Using PBEsol in GPAW, the strain normal to the plane of Ge3PbSe4 (Cm) is calculated at several values of the biaxial strain in the (010) plane until it comes to 1.11 %, within 0.10 %. The calculations are limited to -2, -1, +1 and +2 %, and no other settings are possible.

A first calculation at +2 % gives −1.23 %. So far the result is too low. From physics we know that a crystal that is stretched in a plane usually gets thinner across it. Following that, the next run is at +1 %, which gives −0.55 %. Drawing a straight line through the last two points puts the target near −1.4 %. We run at −1 %, the closest setting, and get 0.53 %. A linear estimate through the two latest runs points to about −2.1 %. Taking the nearest setting, −2 %, we obtain 1.10 %. This is within the tolerance, so the search stops here.